The task is to find the biaxial strain in the (0001) plane at which Li2TaNbO6 (R3) has a density of 5.640 g/cm³, to within 0.009 g/cm³, using calculations with PET-OMat-S in UPET. Only 0, +0.75, +1.5 and +2.25 % are available as settings for the runs, and any answer must be chosen from among them.

At 0 %, where we start, the calculation gives 5.830 g/cm³. Our current result is too high, and we know that stretching a crystal usually lowers its density. This tells us which side of the range to search, and the next run, with +1.5 %, gives 5.706 g/cm³. The linear estimate based on the last two runs is about +2.30 %. Since +2.25 % is the nearest setting we have, we run there and find 5.645 g/cm³. Since the value now falls within the tolerance, no further runs are needed, and the search finishes after three runs.